We want to find the share of I replaced by F at which NaI (rock salt) has a mean nearest-neighbour distance of 2.977 Å, give or take 0.040 Å. To do so, we run calculations with PET-OMAD-S in UPET. The calculations can only be carried out at a fixed set of settings, namely 0, 25, 50, 75 and 100 %.

A first calculation at 25 % yields 3.082 Å. The value is above the target, but from one run we cannot yet tell which way the setting should change. A second run at 0 % gives 3.204 Å. A straight line through the last two runs reaches the target at about 47 %. The nearest available setting is 50 %, which gives 2.888 Å. The search ends without a match. Between 25 % and 50 %, which sit next to each other among the available settings, the result passes through 2.977 Å, but neither run lands close enough. Of the two, 50 % comes nearest, at 2.888 Å. Interpolating in a straight line suggests the target would be reached at about 39 %.

A summary of all these runs, in the order in which they were made, is given in the table.

| share replaced (%) | mean nearest-neighbour distance (Å) |
|---|---|
| 25 | 3.082 |
| 0 | 3.204 |
| 50 | 2.888 |